The task is to find, among 11 crystals that contain zinc, one with a shear modulus of 32.3 GPa within 1.0 GPa. Candidates are calculated one after another using PBE in GPAW. From previous calculations we already know the mean nearest-neighbour distance of each candidate. These values are collected in the following table.

```
candidate	structure	mean nearest-neighbour distance (Å)
LiZnN	half-Heusler	2.137
Cs2CaZnBr6	Fm-3m	2.940
ZnS	wurtzite	2.355
ZnAlAu	half-Heusler	2.634
ZnCdSeS	Pmm2	2.460
Rb2CaZnBr6	Fm-3m	2.917
Li4ZnCd3As4	P-43m	2.669
MgZnF4	Cmmm	2.030
ZnRhIrGe	F-43m	2.634
LiZnAs	half-Heusler	2.586
ZnHg2Te3	Imm2	2.741
```

For crystals that contain zinc, previous calculations suggest that as the mean nearest-neighbour distance rises, the shear modulus tends to fall. We choose the next candidate on that basis.

The first candidate is Li4ZnCd3As4, whose shear modulus comes out at 29.8 GPa. The result is below the target, so we move to a crystal with a smaller mean nearest-neighbour distance. We choose ZnAlAu (2.634 Å), which gives 14.8 GPa. The result for ZnAlAu moved away from the target, against the rule of thumb, so the mean nearest-neighbour distance is not all that matters. The search continues. Since the value is too low, we try ZnS, whose mean nearest-neighbour distance is smaller at 2.355 Å. The result is 32.7 GPa. This is the crystal we were looking for, so the search stops here.